At which strain along the line at right angles to a shortest lattice vector under uniaxial stress does the mean nearest-neighbour distance of Ta2PdSe6 (single layer) come to 2.5155 Å, within 0.0005 Å? This was determined from PBEsol calculations in VASP. Within this study, runs can be made at -1.6, -0.8, 0, +0.8 and +1.6 % and at no other setting.

We started at 0 %, which gives 2.5184 Å. At this stage the result was too high. It is known that stretching a crystal usually moves its atoms apart, so -1.6 % was chosen next, giving 2.5132 Å. The linear estimate from the last two runs is about -0.89 %. Choosing the nearest setting, -0.8 %, gives 2.5158 Å. No further settings were tried, as this value falls within the tolerance. The search thus required three runs.